Finding the biaxial strain in the (001) plane at which SiO2 (rutile) reaches a target band gap

Target: a band gap of 8.0 eV ± 0.1 eV for SiO2 (rutile). Runs with G0W0@LDA in ABINIT vary the biaxial strain in the (001) plane until the target is met. The geometries are those relaxed beforehand with PBE. Runs are possible only at -2, -1, 0, +1 and +2 %.

The first try uses 0 % and yields 7.7 eV. The value is too low. To learn which way it moves, we run at +2 % as well and obtain 7.3 eV. That step went in the wrong direction. A run on the opposite side, at -1 %, gives 7.8 eV. A straight line through the last two runs reaches the target near -2.2 %. The nearest available setting is -2 %, which gives 8.0 eV. The value falls within the tolerance. No further run is needed.